### Tuning the net spin moment per atom of MnPtTe2 (Pmma) by strain along [100] under uniaxial stress

Calculations (HSE06, the unnamed code) are used to find at which strain along [100] under uniaxial stress the net spin moment per atom of MnPtTe2 (Pmma) equals 1.012 μB, to within 0.004 μB. The crystal structures had been relaxed beforehand with PBEsol. No settings other than -1, 0, +1 and +2 % can be run.

A first run at 0 % gives 0.955 μB. Result too low. A second setting, −1 %, is tested to fix the direction. It gives 0.939 μB. Since the last step was in the wrong direction, the next run is at +1 %: 1.014 μB. This is within the tolerance, and the search ends. Interpolation between the runs puts the exact value of 1.012 μB at about +0.97 %.

The table below lists each run described above, in the sequence in which it was made.

```
strain (%)  net moment per atom (μB)
0                              0.955
−1                             0.939
1                              1.014
```